The aim was to find the biaxial strain in the (11-20) plane for which the mean nearest-neighbour distance of GaAlN2 (R-3m) equals 2.0612 Å to within 0.0020 Å. To this end, PBEsol calculations were run with VASP. Only the settings -1, 0, +1 and +2 % can be used for the runs.

A first calculation was made at 0 %, yielding 2.0546 Å. So far the result is too low. It is known that stretching a crystal usually moves its atoms apart. Accordingly, +1 % is chosen as the next setting, and 2.0609 Å is obtained. The tolerance is met, and the search is concluded with two runs in total.